Finding the share of P replaced by As that gives GaAlP2 (P-4m2) a chosen lattice parameter a

The share of P replaced by As is varied until the lattice parameter a of GaAlP2 (P-4m2), calculated with PET-MAD-S 1.6 in UPET, lies within 0.01 Å of 3.90 Å. Calculations are available only at 0, 25, 50, 75 and 100 %.

The search starts at 75 %, which gives 3.98 Å. This is too high, and one run does not show which way to go, so a second run follows at 25 %. It gives 3.90 Å. That lies close enough to the target of 3.90 Å, and the search stops here.